# Locating a wanted longitudinal speed of sound among crystals of four elements

This section searches 10 crystals of four elements for one whose longitudinal speed of sound is 3.617 km/s, within 0.200 km/s. Each candidate is calculated in turn with PET-MAD-S 1.6 in UPET. Earlier calculations give the following volume per atom for each of the candidates.

```
candidate          volume per atom (Å³)
TaNbW2Si8 (P-1)                   13.86
Cd2HgSeS2 (Cm)                    26.75
MgSnTeSe (P4/mmm)                 26.90
Ga2In2SbP3 (R3m)                  24.93
Zr3HfSi4C8 (Cm)                   12.75
ZnGaAuSe3 (Cm)                    24.03
TiNb2CN2 (Imm2)                   10.63
NaLiCo2O4 (R-3m)                   8.63
ScAl3Ga4P8 (Fmm2)                 21.12
InCuSeS (Pm)                      22.80
```

Since earlier results for crystals of four elements show that those with a larger volume per atom mostly have a lower longitudinal speed of sound, the volume per atom of each candidate offered a guide to where its longitudinal speed of sound would lie.

ScAl3Ga4P8 is calculated first. Its longitudinal speed of sound is 6.240 km/s.

This is above the target, and Cd2HgSeS2 is chosen next for its larger volume per atom of 26.75 Å³. It yields 3.524 km/s.

With this, the search has found the crystal it was looking for after two runs.